Which of the crystals that contain antimony has the wanted volume per atom

Among 11 crystals that contain antimony, I look for one with a volume per atom of 25.95 Å³, within 0.60 Å³, calculating one candidate at a time with vdW-DF-C09 in SIESTA. The mean atomic mass is known for all candidates, as listed below.

```
candidate           mean atomic mass (u)
GaBSb2 (R3m)                       81.01
Ni3Sn3Sb (Cm)                      93.42
GaSb3Te5Se (Pm)                   115.20
BiSbTe4 (C2/m)                    140.19
GaSb (zinc blende)                 95.74
Al3Sb2P (P3m1)                     59.24
GaBSbN (Pmm2)                      54.08
AlBSbN (Pmm2)                      43.39
Sb4Te5Se (Cm)                     120.40
Sb2Se3 (P-3m1)                     96.09
GaInSbAs (Pmm2)                    95.31
```

The choice follows a trend from earlier results for crystals that contain antimony: a higher mean atomic mass mostly comes with a larger volume per atom.

AlBSbN goes first, at 16.10 Å³. Since the result lies below the target, I pick Ni3Sn3Sb, whose mean atomic mass is higher at 93.42 u. It gives 17.95 Å³. That is too low, so I take a crystal with a higher mean atomic mass next: Sb4Te5Se, whose mean atomic mass is 120.40 u. It gives 31.37 Å³. Going by a straight line through the last two results, the target lies near a mean atomic mass of 109.50 u. The closest remaining candidate is GaSb3Te5Se, at 115.20 u, which gives 30.40 Å³. The value is too high. Next is GaInSbAs, with a lower mean atomic mass of 95.31 u, and it gives 28.99 Å³. After five runs, the search ends without a match. The results so far and the rule behind the search point to a crystal with a mean atomic mass between 93.42 u and 95.31 u, but none of the untried candidates lies in that range. The closest value comes from GaInSbAs, at 28.99 Å³.